Here's the question: at which strain along [100] under uniaxial stress does the density of Ti2CN (P4/mmm) reach 5.07 g/cm³, to within 0.01 g/cm³? We answer it with PBE calculations in the unnamed plane-wave code. The runs available to us cover -1, 0, +1 and +2 %, and nothing in between.

Starting with +1 %, the result is 5.10 g/cm³.

With the value too high, and given that stretching a crystal usually lowers its density, the next setting to try is +2 %. It gives 5.07 g/cm³.

Here the result is inside the tolerance, and the search is done after two runs.